# Search for the strain along [010] under uniaxial stress that gives Li2PdO2 (Immm) a target minimum direct gap

The question is at which strain along [010] under uniaxial stress the minimum direct gap of Li2PdO2 (Immm) reaches 2.17 eV, within 0.01 eV. Calculations with LAK in VASP 6.6.1 answer it. Runs are possible only at the following settings: -2.25, -1.5, -0.75 and 0 %.

At 0 %, the first run gives 2.22 eV.

The first run used a setting at one end of the range. Its result was too high. Only settings on one side now remain. The next run uses -1.5 %. It gives 2.17 eV. This matches the target of 2.17 eV closely enough. The search ends.